The question is which of 13 boron-doped crystals has a maximum gap near the Fermi level of 4.178 eV, within 0.100 eV. Candidates were calculated one after another with PBE using Quantum ESPRESSO. The following table gives the distance to the site's neighbours of the candidates, taken from earlier calculations.

```
candidate  crystal structure                                                               defect  mean distance to neighbours (Å)
NbSi2BiO8              I-4m2                                            B-doped, cell of 36 atoms                           1.7049
SiSnC2                P6_3mc                                            B-doped, cell of 32 atoms                           2.0861
Zn6SeS5                 P3m1                                            B-doped, cell of 36 atoms                           1.9840
TiSi4C5                  R3m                                            B-doped, cell of 40 atoms                           1.9865
SiC                     Imm2  B-doped, +2.25% biaxial strain in the (110) plane, cell of 32 atoms                           1.9677
Y2Si3N4O3            P-42_1m                                            B-doped, cell of 48 atoms                           1.5790
Si4GeC5                   Cm                                            B-doped, cell of 30 atoms                           1.9580
Si3GeO8                 Cmmm                                            B-doped, cell of 24 atoms                           1.9525
GaAlN2                  P3m1                                            B-doped, cell of 36 atoms                           1.6633
MgSiO3                  Imm2                                            B-doped, cell of 30 atoms                           1.8338
Si                   diamond                                            B-doped, cell of 32 atoms                           2.0718
GaAlP2                 P-4m2                                            B-doped, cell of 24 atoms                           2.0613
SiO2                  P6_322                                            B-doped, cell of 36 atoms                           1.4602
```

For boron-doped crystals, earlier results indicate that the maximum gap near the Fermi level is mostly smaller where the distance to the site's neighbours is larger. This was taken into account when the candidates were chosen. The first candidate is B-doped Si3GeO8, whose maximum gap near the Fermi level was calculated as 3.515 eV. Too low a result led to the choice of a crystal with a smaller distance to the site's neighbours, namely B-doped MgSiO3 (1.8338 Å), which yielded 4.241 eV. This crystal was therefore identified as the one sought, after two runs.